Searching crystals of space group Cc that contain sulfur for a given band gap

Which of these 13 crystals of space group Cc that contain sulfur reaches a band gap of 2.07 eV, within 0.07 eV? Candidates are calculated singly with HSE06@PBE in GPAW 26.7.0. Before these calculations, the crystal structures were relaxed with PBEsol. The table below lists the mean atomic mass of each candidate, known in advance.

\begin{tabular}{lr}
\hline
candidate & mean atomic mass (u) \\
\hline
Zn4SiS6 & 43.8 \\
Sr2SeSO2 & 53.0 \\
Hg4SiS6 & 93.0 \\
MgSiS3 & 29.7 \\
BaB2S4 & 41.0 \\
BaSeS & 82.8 \\
Na2In2GeS6 & 49.1 \\
Al2S3 & 30.0 \\
Zn4SnS6 & 52.1 \\
ZnSiS3 & 37.9 \\
Mg4Se3S & 45.8 \\
GaInS3 & 56.1 \\
Li2CS2O & 17.7 \\
\hline
\end{tabular}

Use the trend found earlier for crystals of space group Cc that contain sulfur: a higher mean atomic mass mostly means a smaller band gap. The first candidate is Na2In2GeS6, with a band gap of 3.36 eV. To bring the value down, we choose a higher mean atomic mass. BaSeS has 82.8 u and gives 1.88 eV. Too low, so the next pick has a lower mean atomic mass: Sr2SeSO2, 53.0 u, giving 2.33 eV. Since the value is too high, GaInS3 follows, its mean atomic mass being higher at 56.1 u. It yields 2.31 eV. Solution. To reach 2.07 eV, the wanted crystal would need a mean atomic mass between 56.1 u and 82.8 u, as follows from the results and the search rule. No untried candidate falls in this interval, and the search closes here. The closest value obtained was 1.88 eV, for BaSeS.